At which strain along [0001] under uniaxial stress would the volume per atom of TaVSiC (R3m) come to 13.016 Å³, within 0.007 Å³? We answered this with PBE runs in ABINIT. The available runs covered -2, -1, 0, +1 and +2 % and no other settings.

At 0 %, the first result was 12.980 Å³.

The result so far was too low. It is known that stretching a crystal usually gives it more volume, so +1 % was chosen next and gave 13.018 Å³.

The value was within the tolerance, which ended the search.

By interpolation, the setting for exactly 13.016 Å³ was about +0.95 %.